We have 10 crystals of space group P4/mmm that contain fluorine. We want one whose shear modulus is 13.49 GPa, give or take 1.00 GPa. Candidates are calculated one by one with PET-MAD-S 1.6 in UPET 0.3.1. The table shows the mean nearest-neighbour distance for every candidate, taken from earlier calculations.

| candidate | mean nearest-neighbour distance (Å) |
|---|---|
| K2AlF5 | 2.0474 |
| CsNaF2 | 2.7936 |
| BaYSe2F | 2.7021 |
| CuGePF | 2.1962 |
| CuSnPF | 2.2307 |
| CsKClF | 2.9886 |
| CuPbPF | 2.2778 |
| BaSrF4 | 2.5607 |
| KWN2F | 2.1628 |
| Na2HF | 2.3228 |

Earlier work on crystals of space group P4/mmm that contain fluorine helps here. In those crystals, the shear modulus mostly falls as the mean nearest-neighbour distance rises. So we pick candidates accordingly. Our first choice is KWN2F. The calculation gives 110.40 GPa. Too high. The next candidate should have a larger mean nearest-neighbour distance. We take CsKClF (2.9886 Å), which gives 9.00 GPa. That is too low. So we pick a crystal with a smaller mean nearest-neighbour distance: BaYSe2F, whose mean nearest-neighbour distance is 2.7021 Å. It gives 32.22 GPa. This is above the target. Next comes CsNaF2, whose mean nearest-neighbour distance is larger: 2.7936 Å. It gives 13.72 GPa. This is the crystal we were looking for.